Protocol: finding a chosen Fermi velocity within a set of crystals of the WC type

The task is to find, among 11 crystals of the WC type, one with a Fermi velocity of 4.8 ×10⁵ m/s ± 0.2 ×10⁵ m/s. Candidates are calculated one after another with PBEsol in SIESTA 5.4.2. The structures used here had been relaxed beforehand with a different method, PBE.

For every candidate, the mean atomic mass is known in advance:

| candidate | mean atomic mass (u) |
|---|---|
| AgAu | 152 |
| MoP | 63 |
| TaC | 96 |
| CoCu | 61 |
| NiCu | 61 |
| TiAl | 37 |
| CoPd | 83 |
| CoRh | 81 |
| MoN | 55 |
| RuMo | 99 |
| WN | 99 |

The choice of candidates is guided by a trend seen in earlier results for crystals of the WC type: where the mean atomic mass is higher, the Fermi velocity is mostly higher as well. Candidate 1 is CoRh, giving 3.5 ×10⁵ m/s. The result lies below the target, which points to a higher mean atomic mass. The next candidate is TaC, with 96 u, and it gives 3.7 ×10⁵ m/s. The value is too low, so the search turns to a higher mean atomic mass: RuMo, at 99 u, gives 4.8 ×10⁵ m/s. The deviation is within the tolerance. The crystal sought has therefore been found after three runs.